For BaTaO3 (cubic perovskite), the biaxial strain in the (111) plane is changed until the mean nearest-neighbour distance is 2.218 Å, within 0.002 Å. All runs are done with r2SCAN in VASP. Only the values -2, -1, 0, +1 and +2 % can be sampled in the calculations.

The first run, at +2 %, gives 2.227 Å. The value so far is too high. We know that stretching a crystal usually moves its atoms apart. The next run therefore used 0 %. It gave 2.217 Å. This result lies close enough to the target of 2.218 Å. The search stops after two runs.